Tuning the formation energy of Ti2WGe6 (C222) by share of Ge replaced by Si

The question addressed here is what share of Ge replaced by Si gives Ti2WGe6 (C222) a formation energy of −0.4097 eV/atom, allowing a deviation of 0.0100 eV/atom. It is answered by calculations with r2SCAN in VASP. Runs can be carried out at 0, 33.3, 50, 83.3 and 100 % and at no other settings.

At 0 %, the initial calculation yields −0.2344 eV/atom. The value from the first run, taken at an end of the range, was too high. Since the search cannot go further in that direction, it proceeds to 33.3 %, where the value is −0.2848 eV/atom. The last step went in the right direction but not far enough, so the next run is at 50 %, which gives −0.3196 eV/atom. From a linear estimate based on the last two runs, about 93 % is expected to give the target. The calculation is therefore run at 100 % and returns −0.4595 eV/atom. A linear estimate from the last two results places the target near 82 %, so the next run is made at 83.3 %, yielding −0.4055 eV/atom. This agrees with the target of −0.4097 eV/atom within the tolerance, and the search ends after five runs.